# Selecting among crystals that contain caesium by maximum zone-centre phonon frequency without LO shift

The candidates are 10 crystals that contain caesium, and the target is a maximum zone-centre phonon frequency without LO shift of 223 cm⁻¹, within 9 cm⁻¹. Calculations with PET-MAD-S 1.6 in UPET treat them one at a time.

Known values of mean atomic mass for the candidates are as follows.

```json
[
  {"candidate": "CsRbGe2Cl6 (Pm)", "mean atomic mass (u)": 58},
  {"candidate": "Cs2GeCl6 (Fm-3m)", "mean atomic mass (u)": 61},
  {"candidate": "Cs2RbYF6 (Fm-3m)", "mean atomic mass (u)": 55},
  {"candidate": "Cs2ScAgCl6 (P4/mmm)", "mean atomic mass (u)": 63},
  {"candidate": "CsSbI4 (Cmmm)", "mean atomic mass (u)": 127},
  {"candidate": "Cs2SnI6 (Fm-3m)", "mean atomic mass (u)": 127},
  {"candidate": "Cs5RbI6 (P2/m)", "mean atomic mass (u)": 126},
  {"candidate": "CsTlF2 (P4/mmm)", "mean atomic mass (u)": 94},
  {"candidate": "CsRbInCuCl6 (F-43m)", "mean atomic mass (u)": 61},
  {"candidate": "Cs2GeSnBr2Cl4 (I4/mmm)", "mean atomic mass (u)": 76}
]
```

Earlier results for crystals that contain caesium show that those with a higher mean atomic mass mostly have a lower maximum zone-centre phonon frequency without LO shift, and this guides the choice of candidates.

Calculation starts with Cs5RbI6, whose maximum zone-centre phonon frequency without LO shift comes out at 76 cm⁻¹.

With the result below the target, the search moves to a lower mean atomic mass and takes CsTlF2 (94 u), which gives 201 cm⁻¹.

The value is too low, which points to a lower mean atomic mass. The next candidate, Cs2GeSnBr2Cl4 at 76 u, gives 243 cm⁻¹.

After three runs, the search stops short of its aim. The accumulated results and the guiding rule place the mean atomic mass of the wanted crystal between 76 u and 94 u. None of the remaining candidates lies in that interval, and the nearest value obtained was 243 cm⁻¹, for Cs2GeSnBr2Cl4.